**GaBP2 (P-4m2): finding the right biaxial strain in the (001) plane for a target mean nearest-neighbour distance**

So for GaBP2 (P-4m2), we're looking for the biaxial strain in the (001) plane where the mean nearest-neighbour distance comes out at 2.1198 Å, within 0.0008 Å. The runs are optB88-vdW, done in VASP. We can't pick any setting we like. We can run at -1.5, -1, -0.5 and 0 %, and only there.

We start at 0 %. That gives 2.1251 Å.

So far the value is too high. We know that stretching a crystal usually moves its atoms apart. So the next setting is -0.5 %. It gives 2.1196 Å.

Close enough to 2.1198 Å. We can stop.

If we interpolate between the runs, we'd hit exactly 2.1198 Å at about -0.482 %.